Which of 10 crystals that contain gallium has a longitudinal speed of sound of 4.19 km/s, within 0.10 km/s? The longitudinal speed of sound is calculated with r2SCAN in GPAW, one candidate at a time.

The following table lists the mean nearest-neighbour distance of the candidates. All values come from earlier calculations.

```
candidate          mean nearest-neighbour distance (Å)
GaInS3 (R3c)                                      2.43
GaCo (CsCl type)                                  2.47
Al3GaH12 (R-3m)                                   1.72
AgGaS2 (I-42d)                                    2.36
LiGa (Fd-3m)                                      2.69
ZnBeGaCuS4 (I-4)                                  2.20
NaGa2TlTe4 (I422)                                 2.84
GaP (R-3m)                                        2.30
GaAgTe2 (I-42d)                                   2.67
AlGa2InAsP3 (Pm)                                  2.40
```

Earlier work on crystals that contain gallium shows a trend. A larger mean nearest-neighbour distance mostly comes with a lower longitudinal speed of sound. The next candidate is chosen with this in mind. For ZnBeGaCuS4, the first candidate, the longitudinal speed of sound is 6.11 km/s. This is too high. So a crystal with a larger mean nearest-neighbour distance is next: GaAgTe2, with a mean nearest-neighbour distance of 2.67 Å. It gives 3.48 km/s. A straight line through the last two results puts the target at a mean nearest-neighbour distance of about 2.54 Å. Of the crystals left, GaCo comes nearest, with 2.47 Å. It gives 6.01 km/s. No crystal was found. The window for the mean nearest-neighbour distance was 2.47 Å to 2.67 Å. This window follows from the data and from the rule behind the search. None of the untried candidates falls inside it. The closest result was 3.48 km/s, for GaAgTe2.